The aim is to find the strain along [100] under uniaxial stress at which Fe4CoPt5 (P4/mmm) has a density of 16.268 g/cm³, within 0.005 g/cm³. Method: EAM in LAMMPS 22 Jul 2025. The search is limited to -2.25, -1.5, -0.75 and 0 %, as runs at other settings are not possible.

A run at 0 % yields 16.257 g/cm³. -0.75 % comes next, because stretching a crystal usually lowers its density and the value so far is too low. It gives 16.284 g/cm³. Between -0.75 % and 0 % the result crosses 16.268 g/cm³, yet neither setting lands within the tolerance. No setting in between is available. The nearest result is 16.257 g/cm³, from 0 %. Interpolating linearly gives about -0.31 %.